At which biaxial strain in its plane does the electron affinity of TeI (single layer) reach 4.584 eV, within 0.004 eV? Calculations with PBEsol in GPAW 26.7.0 answer this. Only the values -1.5, -0.75, 0, +0.75 and +1.5 % can be sampled in the calculations.

At 0 %, the first run gives 4.624 eV. The value is too high. With one run, the direction is not yet known. A second run at +0.75 % gives 4.646 eV. A straight line through the last two runs reaches the target at about −1.36 %. The nearest available setting is −1.5 %, which gives 4.582 eV. This value is close enough to the target. The search is complete after three runs.

For reference, every run is listed below in the order it was made.

| strain (%) | electron affinity (eV) |
|---|---|
| 0 | 4.624 |
| 0.75 | 4.646 |
| −1.5 | 4.582 |